# Tuning the volume per atom of Si5GeC2 (Pmm2) through the biaxial strain in the (001) plane

The question was at which biaxial strain in the (001) plane the volume per atom of Si5GeC2 (Pmm2) reached 16.222 Å³, within 0.010 Å³. We answered it with GFN1-xTB calculations in tblite 0.8.0. The answer had to come from runs at -0.5, 0, +0.5 and +1 %. Those were the only settings allowed.

We started at 0 %. The result was 16.134 Å³. The current value was too low. The next step followed from the fact that stretching a crystal usually gives it more volume. We chose +1 %. It gave 16.300 Å³. A linear estimate put the target at about +0.53 %. The next run used +0.5 %, the nearest setting. Result: 16.217 Å³. That fell within the tolerance. No further run was needed.

Here is the full record of runs, from first to last.

| strain (%) | volume per atom (Å³) |
|---|---|
| 0 | 16.134 |
| 1 | 16.300 |
| 0.5 | 16.217 |